# Screening crystals of space group C2 that contain arsenic for a given density

The aim is to find, among 9 crystals of space group C2 that contain arsenic, one whose density equals 5.179 g/cm³ within 0.090 g/cm³. Candidates are calculated one at a time with PET-OMat-S, using UPET.

The mean atomic mass, known beforehand for all candidates, is given in the table below.

```
candidate       mean atomic mass (u)
Mg2Hg2GePb3As8                   109
Zn2Si2As3P                        55
LuSbAs                           124
LiAlAs2O7                         27
Zn2Ge2As3P                        66
AlIn4Sb2As3                       95
AlGaAsP                           51
Al3Ga2As5                         60
Al2GaIn2As5                       73
```

For crystals of space group C2 that contain arsenic, earlier results indicate that the density is mostly higher where the mean atomic mass is higher. This trend guides the search.

1. The calculation begins with Zn2Ge2As3P and yields 4.857 g/cm³.
2. The value is too low. We therefore turn to AlIn4Sb2As3, whose mean atomic mass is higher at 95 u, and obtain 5.133 g/cm³.

This matches the target of 5.179 g/cm³, so the search ends with this crystal.